## Selecting among crystals of four elements by maximum zone-centre phonon frequency without LO shift

Among 9 crystals of four elements, one with a maximum zone-centre phonon frequency without LO shift of 630 cm⁻¹, to within 20 cm⁻¹, is sought. Each candidate is calculated in turn with MACE-MPA-0 in MACE. The table lists the volume per atom of each candidate from earlier calculations.

\begin{tabular}{lrr}
\hline
candidate & structure & volume per atom (Å³) \\
\hline
Sr2HfPbO6 & Amm2 & 15.05 \\
La2VNiO6 & P4/mmm & 12.08 \\
BaPdSiGe2 & I4mm & 21.67 \\
AlCuSi2O6 & C2/c & 14.36 \\
Mg2In2HgPb & Pm & 25.43 \\
NiAu2PtSi4 & Pm & 16.56 \\
ZrW2MoN2 & Amm2 & 13.35 \\
SiGeSn2O8 & Immm & 10.65 \\
ZrSnPb2Se6 & Cm & 34.82 \\
\hline
\end{tabular}

For crystals of four elements, earlier results link the volume per atom to the maximum zone-centre phonon frequency without LO shift: where the volume per atom is larger, the maximum zone-centre phonon frequency without LO shift is mostly lower. The choice of candidates follows this.

1. First, BaPdSiGe2 is calculated: 256 cm⁻¹.
2. Too low, so the search moves to a smaller volume per atom. ZrW2MoN2, with 13.35 Å³, gives 504 cm⁻¹.
3. The target lies above this value, so SiGeSn2O8, at a smaller volume per atom of 10.65 Å³, is calculated next: 777 cm⁻¹.
4. The last two results, joined by a straight line, point to a volume per atom of about 12.10 Å³. La2VNiO6, at 12.08 Å³, is the closest left and gives 631 cm⁻¹.

This is the crystal sought. The search took four runs.